### A search among crystals that contain niobium for a wanted maximum zone-centre phonon frequency without LO shift

The question is this. Which of 11 crystals that contain niobium has a maximum zone-centre phonon frequency without LO shift of 635.21 cm⁻¹, within 20.00 cm⁻¹? The maximum zone-centre phonon frequency without LO shift is calculated for one candidate at a time, with PBE in VASP 6.6.1. For every candidate, the mean atomic mass is already known. The table lists it.

\begin{tabular}{lrr}
\hline
candidate & structure & mean atomic mass (u) \\
\hline
KNaNbVO6 & Pmmm & 30.2 \\
NbMo2 & Fmmm & 94.9 \\
Na2TaNbO6 & Pmm2 & 41.6 \\
TaNbAsP & P3m1 & 94.9 \\
NbAs & I4\_1md & 83.9 \\
KNbO3 & R3m & 36.0 \\
Li2NbSbO6 & Amm2 & 32.5 \\
Ba3CaNb2O9 & P-3m1 & 52.1 \\
Nb3VC2 & P3m1 & 58.9 \\
KNaNbSbO6 & F-43m & 37.3 \\
MgHf2Nb & Pmm2 & 118.5 \\
\hline
\end{tabular}

Among crystals that contain niobium, a higher mean atomic mass mostly goes with a lower maximum zone-centre phonon frequency without LO shift. We use this to guide the search.

First, KNaNbVO6 is calculated. Its maximum zone-centre phonon frequency without LO shift is 811.91 cm⁻¹. Too high. We move to a higher mean atomic mass and select Nb3VC2, with 58.9 u. There the value is 625.55 cm⁻¹. The result matches the target of 635.21 cm⁻¹. This crystal is the one sought.